**Selecting from crystals that contain germanium by band gap**

Among 10 crystals that contain germanium, the search is for one with a band gap of 3.46 eV within 0.20 eV, using r2SCAN+D3(BJ) calculations in VASP 6.6.1, one candidate at a time. Before these calculations, all structures were relaxed with PBEsol.

The following table gives the mean atomic mass of each candidate, which is already known.

```
candidate            structure  mean atomic mass (u)
Li4Cd2SiGeO8                Pm                  30.1
CaGeN2                   I-42d                  35.2
Si2GeC                    P3m1                  35.2
Si2GeO6                     C2                  25.0
SiGeP2O                     Cc                  35.7
BaGeO3        cubic perovskite                  51.6
In2SiGeO7                   Cm                  40.2
Li4GeO4                   Cmcm                  18.3
Li8GeSnO8                 Amm2                  20.8
Ge2SiN4                   Imma                  32.8
```

Among crystals that contain germanium, a higher mean atomic mass has mostly gone with a smaller band gap in earlier results. The choice of candidates follows this trend. Starting with Li4GeO4, the calculation gives 4.96 eV. With the result too high, Si2GeO6 is chosen for its higher mean atomic mass of 25.0 u. It yields 5.46 eV. Contrary to expectation, the value for Si2GeO6 is further from the target, showing that the mean atomic mass is not the only factor. The search continues from here. Since the result is above the target, the next candidate has a higher mean atomic mass. The choice is CaGeN2 (35.2 u), which gives 3.35 eV. Here the search stops, since this crystal meets the target within the tolerance.